The goal is a crystal with a maximum zone-centre phonon frequency without LO shift of 358 cm⁻¹, within 10 cm⁻¹, from among 13 crystals that contain selenium. Each candidate is computed separately using PBEsol in the unnamed code. Values of the volume per atom from earlier calculations are given below for all candidates.

| candidate | volume per atom (Å³) |
|---|---|
| MgCd5Se3S3 (P3m1) | 26.0 |
| Cu2HgSiTeSeS2 (Cm) | 21.6 |
| RbSe2 (I4/mmm) | 32.6 |
| GeBi2Te2Se2 (R-3m) | 27.6 |
| Li2Se (antifluorite) | 17.5 |
| SrSnSe3 (P6_3/mmc) | 27.3 |
| In5CuSe8 (F-43m) | 25.1 |
| Sr6SeCN2 (P4/mmm) | 24.6 |
| TiZnCu2Se2S2 (Fmm2) | 19.8 |
| OsTeSe (Pmn2_1) | 20.5 |
| ZnCd2Se3 (Cc) | 26.0 |
| MgSe (wurtzite) | 26.2 |
| Zn4Se3O (R3m) | 19.6 |

In earlier results for crystals that contain selenium, the volume per atom and the maximum zone-centre phonon frequency without LO shift mostly move in opposite directions: a larger volume per atom comes with a lower maximum zone-centre phonon frequency without LO shift. The search uses this. For the first candidate, ZnCd2Se3, the calculated maximum zone-centre phonon frequency without LO shift is 210 cm⁻¹. To raise the value, a candidate with a smaller volume per atom is taken: OsTeSe, at 20.5 Å³. The result is 267 cm⁻¹. The result falls short of the target. The next candidate should have a smaller volume per atom, and Li2Se, at 17.5 Å³, is chosen. It yields 351 cm⁻¹. The target was 358 cm⁻¹. This crystal meets it within the tolerance, so the search stops here.